A search among titanium vacancies for a given defect formation energy

The defect formation energy of 10 titanium vacancies is not yet known. One with 13.5 eV, within 0.5 eV, is wanted. They are calculated one at a time with SevenNet-l3i5 in SevenNet. Earlier calculations give the outward shift of the neighbours for each candidate. They are listed below.

| candidate | crystal structure | defect | mean outward shift of neighbours (Å) |
|---|---|---|---|
| ZrTi7N4 | Amm2 | Ti vacancy (site 2 of 4), cell of 23 atoms | 0.1 |
| TiCo2 | cubic Laves | Ti vacancy, cell of 23 atoms | 0.0 |
| HfTi3O8 | P2/m | Ti vacancy (site 1 of 2), cell of 23 atoms | 0.3 |
| HfTiN2 | P4/mmm | Ti vacancy, +2% biaxial strain in the (001) plane, cell of 31 atoms | 0.1 |
| HfTiC2 | R-3m | Ti vacancy, cell of 27 atoms | 0.1 |
| Ti2AlN | P6_3/mmc | Ti vacancy, cell of 31 atoms | 0.1 |
| TiRu | CsCl type | Ti vacancy, cell of 31 atoms | 0.0 |
| Hf2TiNb3N6 | P3m1 | Ti vacancy, cell of 47 atoms | 0.1 |
| TiCd2SnO6 | R3 | Ti vacancy, cell of 39 atoms | 0.3 |
| TiPt | Pmma | Ti vacancy, cell of 31 atoms | 0.0 |

Earlier results on titanium vacancies give a trend. Where the outward shift of the neighbours is larger, the defect formation energy is mostly higher. The choice of candidate follows it.

1. The first candidate is the Ti vacancy in TiPt. Its defect formation energy comes out at 2.1 eV.
2. Since this falls short of the target, the search moves to a larger outward shift of the neighbours. The Ti vacancy in HfTi3O8 has 0.3 Å and gives 13.4 eV.

This crystal matches the target. The search ends after two runs.